## Finding the strain along [100] under uniaxial stress that gives W2MoO9 (Cmmm) a chosen transverse strain

At which strain along [100] under uniaxial stress does the transverse strain of W2MoO9 (Cmmm) reach -0.113 %, to within 0.030 %? We answer this with PET-OMat-S calculations in UPET. Only the settings -2, -1, +1 and +2 % are available for runs.

The first run, at -2 %, gives 0.262 %. Our value is too high. It is known that a crystal that is stretched in one direction usually shrinks across it. Following that, we try +1 % and obtain -0.131 %. This is within the tolerance, so the search ends here.